Target volume per atom of ZrO2 (P4_2/nmc): scan in share of Zr replaced by Ti

This section finds the share of Zr replaced by Ti giving ZrO2 (P4_2/nmc) a volume per atom of 11.69 Å³, within 0.08 Å³, using SevenNet-0 calculations in SevenNet. Runs exist for 0, 25, 50, 75 and 100 % only. Other settings are not covered.

At 50 %, the first calculation yields 11.03 Å³. Too low. To find the direction, the next run is made at 0 %, giving 11.75 Å³. That lies within the tolerance, so no further runs are made. The interpolated setting for exactly 11.69 Å³ is about 4.2 %.